Identification of a crystal of prescribed mean nearest-neighbour distance among crystals of space group C222_1

To find which of 17 crystals of space group C222_1 has a mean nearest-neighbour distance of 2.73 Å within 0.04 Å, calculations with PET-MAD-S 1.6 in UPET were carried out candidate by candidate. Each candidate's mean atomic mass, known beforehand, is shown below.

\begin{tabular}{lr}
\hline
candidate & mean atomic mass (u) \\
\hline
Si2C & 22.7 \\
Si4GeSn & 50.6 \\
In3As2P & 87.5 \\
AlGa2AsP2 & 50.5 \\
BaSrSi4 & 56.2 \\
In3AsP2 & 80.2 \\
In3SbP2 & 88.0 \\
GaPO4 & 27.4 \\
GeO2 & 34.9 \\
Ti2Si3Ge & 42.1 \\
AlGaInAs3 & 72.7 \\
BaCaSi4 & 48.3 \\
Si2Ge3Sn & 65.5 \\
Si2Ge3Pb & 80.2 \\
SnSiO4 & 35.1 \\
AlGaInSb2P & 81.0 \\
Y3TaO7 & 50.9 \\
\hline
\end{tabular}

The selection was guided by earlier results for crystals of space group C222_1, in which a higher mean atomic mass is mostly accompanied by a larger mean nearest-neighbour distance.

A value of 2.53 Å was obtained for the first candidate, Ti2Si3Ge. A crystal with a higher mean atomic mass was needed after this low value, and BaSrSi4, at 56.2 u, was calculated, giving 2.71 Å. This crystal was therefore identified as the one sought, after two runs.